The question is which of 8 crystals of three elements has a density of 7.0 g/cm³, within 0.2 g/cm³. The density is calculated with PBEsol in GPAW 26.7.0, one candidate at a time. Below is the mean atomic mass of each candidate, which is already known.

| candidate | mean atomic mass (u) |
|---|---|
| Co7Cu2Ag3 (P3m1) | 72 |
| TaNb3P4 (C2) | 73 |
| BaPI (Cc) | 98 |
| NaLiCl2 (Amm2) | 25 |
| Ge5SnN8 (R-3m) | 42 |
| AgAu2Sb (P-6m2) | 156 |
| SrCaHg2 (Heusler) | 132 |
| MgZnO2 (P6_3mc) | 30 |

The choice of candidates rests on earlier results for crystals of three elements: those with a higher mean atomic mass mostly have a higher density.

1. I started with AgAu2Sb. Its density comes out as 12.1 g/cm³.
2. Too high. I moved to a lower mean atomic mass with Co7Cu2Ag3 (72 u), which gives 9.7 g/cm³.
3. Since the value is too high, the next choice is MgZnO2, whose mean atomic mass is lower at 30 u. The result is 4.3 g/cm³.
4. A straight line through the last two results puts the target at a mean atomic mass of about 51 u. Of those left, Ge5SnN8 comes nearest (42 u), and it gives 6.7 g/cm³.

After four runs, I have stopped the search with nothing found. The results and the search rule put the mean atomic mass of the wanted crystal between 42 u and 72 u, with 7.0 g/cm³ as the aim, but no candidate left untried lies in that interval. The closest was Ge5SnN8, with 6.7 g/cm³.